Which of 14 crystals of space group P4/m that contain oxygen has a density of 7.7 g/cm³, within 0.1 g/cm³? Candidates are calculated one at a time with MACE-MPA-0 in MACE.

Below, each candidate is listed with its known mean atomic mass.

| candidate | mean atomic mass (u) |
|---|---|
| Te3SeO12 | 40.86 |
| Li2WGeO6 | 36.63 |
| Sr2ZrNbO6 | 45.54 |
| Li2NbBiO6 | 41.18 |
| Sr2HfTiO6 | 49.76 |
| Sr4Zr2HfTiO12 | 47.56 |
| MoTe3O12 | 41.92 |
| Sr2HfSnO6 | 56.84 |
| ZrNbPb2O6 | 69.45 |
| HfCd2SnO6 | 61.80 |
| Li2TaNbO6 | 38.37 |
| Sr2HfNbO6 | 54.26 |
| TaNbAg2O6 | 58.56 |
| Sr2HfPbO6 | 65.69 |

Among crystals of space group P4/m that contain oxygen, a higher mean atomic mass mostly goes with a higher density. This is known from earlier results. We use it to choose the next candidate. The search starts with Sr2HfTiO6, which gives 6.3 g/cm³. The result is below the target. A higher mean atomic mass is chosen next: HfCd2SnO6, with 61.80 u, which gives 8.0 g/cm³. A linear estimate from the last two results places the target near a mean atomic mass of 59.68 u. The closest remaining candidate is TaNbAg2O6, at 58.56 u, which gives 7.7 g/cm³. This value is within the tolerance. The search ends with this crystal, after three runs.